The aim of this part was to find the strain along [001] under uniaxial stress at which the mean nearest-neighbour distance of Ni5Pt (Pmmm) reached 2.4085 Å, within 0.0030 Å. To answer this, calculations were run with PET-OMat-S in UPET. Calculations could be done only for the settings -3, -2, -1 and 0 %, and no values between or beyond these were available.

The first run, at 0 %, gave 2.4663 Å. At this point the value was too high. From physics, stretching a crystal usually moves its atoms apart. Following this, −1 % was run next and gave 2.4503 Å.

From a straight line through the two most recent runs, the target lay at about −3.6 %. The next run was made at −3 %, the nearest available setting, and gave 2.4089 Å. The run at −3 % gave 2.4089 Å, which met the target of 2.4085 Å. In total, three runs were needed.